The task is to find which of 15 crystals of the CsCl type has a density of 8.09 g/cm³, to within 0.30 g/cm³. The density is calculated for one candidate at a time with r2SCAN+D3(BJ) in GPAW. The candidates and their known mean atomic masses are listed below.

```
candidate  mean atomic mass (u)
CsBr                        106
CsCl                         84
SrTl                        146
TlAg                        156
LiPb                        107
LiIn                         61
HgI                         164
PbS                         120
LiAu                        102
SrHg                        144
SrCd                        100
BiI                         168
ZnAg                         87
LiCl                         21
InAg                        111
```

Among crystals of the CsCl type, a higher mean atomic mass has generally gone with a higher density in earlier results, and the search is steered accordingly.

1. CsBr was calculated first and gives 4.48 g/cm³.
2. Next comes TlAg, chosen for its higher mean atomic mass of 156 u because the last result was too low, and it yields 11.73 g/cm³.
3. From the last two results, a linear estimate puts the target at a mean atomic mass of roughly 131 u. Among those left, PbS is nearest with 120 u. It yielded 8.46 g/cm³.
4. The straight line through the two latest results meets the target at a mean atomic mass of about 116 u. Among the remaining crystals InAg, with 111 u, is closest, and its result is 9.15 g/cm³.
5. InAg went the wrong way, against the expected trend. Evidently the mean atomic mass does not decide the matter alone. Since the value is too high, the search moves to a lower mean atomic mass and takes LiPb (107 u), which yields 8.24 g/cm³.

That identifies the crystal sought. The search is complete after five runs.